For HfSeS (P3m1), we search for the shear strain between [1-100] and [0001] that yields a minimum direct gap of 1.471 eV within 0.005 eV, running PBE+D3(BJ) calculations in VASP. Runs are available at 0, +2.25, +4.5 and +6.75 % and at no other settings.

Starting at 0 %, we find 1.573 eV. With the first run at the edge of the range and its value too high, every remaining candidate lies on one side. The search turns to +2.25 % and obtains 1.545 eV.

Drawing a straight line through the two latest results puts the target near +8.2 %. At +6.75 %, the closest setting on offer, the result is 1.469 eV. With this result inside the tolerance, the search concludes.